Search for a band gap target among crystals of space group C2

The task is to find, among 10 crystals of space group C2, one with a band gap within 0.20 eV of 6.01 eV. Each candidate requires a separate mBJ calculation in VASP 6.6.1. Before the calculations reported here, each structure was relaxed using PBEsol.

The mean atomic mass of each candidate is already known and is listed below.

```
candidate     mean atomic mass (u)
Hf2GeO6                      58.40
SiGe4Sn                      72.89
MgZnAs2O7                    31.96
AlInCu2W4O16                 52.51
In2Cu2SeS3                   66.49
GeSnSe2S2                    68.90
Ti2GeO6                      29.37
YScSi2O7                     27.46
Li2TaNbO6                    38.37
Zr2GeO6                      39.01
```

Earlier results for crystals of space group C2 show that those with a higher mean atomic mass mostly have a smaller band gap. This guides the choice of the next candidate.

In2Cu2SeS3 is calculated first. Its band gap is 0.64 eV.

Since the value lies below the target, YScSi2O7 is chosen for its lower mean atomic mass of 27.46 u. It yields 6.11 eV.

This is the crystal sought. The search is complete after two runs.